At what pressure does the lattice parameter a of CsF (rock salt) reach 5.7800 Å, within 0.0100 Å? This is determined by calculations with AM05 in Quantum ESPRESSO. The available settings are limited to 0, 1, 2, 3 and 4 GPa, and no runs can be made at other values.

The initial run at 0 GPa gives a value of 6.0476 Å. It is known that pressure usually shortens the lattice parameters. With the current value too high, this points to 1 GPa as the next setting, which gives 5.9624 Å. From a straight line through the last two points, about 3.1 GPa is expected to meet the target. The nearest setting is 3 GPa, and it gives 5.8343 Å. The last two runs, joined by a straight line, point to about 3.8 GPa. At 4 GPa, the nearest setting available, the result is 5.7831 Å. Since this is within the tolerance, the search is closed, having taken four runs in total.